Screening crystals of four elements for a target maximum zone-centre phonon frequency without LO shift

The search looked for a maximum zone-centre phonon frequency without LO shift of 211 cm⁻¹, within 20 cm⁻¹, among 10 crystals of four elements. Each candidate was calculated in turn in UPET 0.3.1 at the PET-OMat-S level.

Each candidate's mean atomic mass had been known before the search and is given here.

| candidate | structure | mean atomic mass (u) |
|---|---|---|
| InNiPdSb | Pmn2_1 | 100.42 |
| AlFe2Co4Ge | P4/nmm | 55.88 |
| VW2Si3Ge3 | I4mm | 80.09 |
| CdNiSi2O6 | C2/c | 32.33 |
| ZrWMo2Si4 | Pmm2 | 72.41 |
| Ni2Cu3Ag4Sn3 | P3m1 | 91.30 |
| Sr2MoPbO6 | Fm-3m | 57.44 |
| PrAlSO2 | P4/mmm | 46.39 |
| CoPt3SiGe3 | Pm | 111.27 |
| InHgPSe | R3m | 106.34 |

In earlier results for crystals of four elements, those with a higher mean atomic mass tended to have a lower maximum zone-centre phonon frequency without LO shift. Candidates were chosen with this in mind.

For the first candidate, VW2Si3Ge3, the result was 389 cm⁻¹. The result was too high, so a crystal with a higher mean atomic mass was taken next: InNiPdSb, whose mean atomic mass is 100.42 u. It gave 203 cm⁻¹. The search ended here, since this was the crystal that had been sought.